Control of minimum optical phonon frequency in TiAl2Ag (P4/mmm) by pressure

For TiAl2Ag (P4/mmm), we seek the pressure that yields a minimum optical phonon frequency of 91.8 cm⁻¹ to within 0.9 cm⁻¹, by means of SevenNet-0 calculations in SevenNet 0.13.0. The settings considered here are limited to 0, 1.5, 3, 4.5 and 6 GPa.

Starting at 0 GPa, we obtain 89.8 cm⁻¹. With the extreme setting yielding an insufficient value in the first run, the remaining candidates all lie on a single side. The subsequent calculation at 1.5 GPa returns 94.3 cm⁻¹. The search terminates without success. The settings 0 GPa and 1.5 GPa, which are neighbours in the available range, bracket 91.8 cm⁻¹ without either meeting the tolerance. Of these, 0 GPa comes closest, with 89.8 cm⁻¹, and linear interpolation suggests approximately 0.7 GPa.